We seek the thickness of a film with (001) faces that brings the density of states near the Fermi level of AlNi (P2_13) to 0.371 states/eV per atom, within 0.010 states/eV per atom, using PBE calculations in CP2K. The admissible settings are 4.6, 6.9, 9.3 and 11.6 Å, and no others.

First run, at 6.9 Å: 0.501 states/eV per atom. The result exceeds the target. To find the direction, a second run is made at 11.6 Å, giving 0.342 states/eV per atom.

The results at 6.9 Å and 11.6 Å lie on either side of the target. At 9.3 Å, between the two: 0.374 states/eV per atom. The target is 0.371 states/eV per atom, and this result is within the tolerance. Total: three runs.

The runs, in order of execution:

```
thickness (Å),DOS within 0.2 eV of the Fermi level (states/eV per atom)
6.9,0.501
11.6,0.342
9.3,0.374
```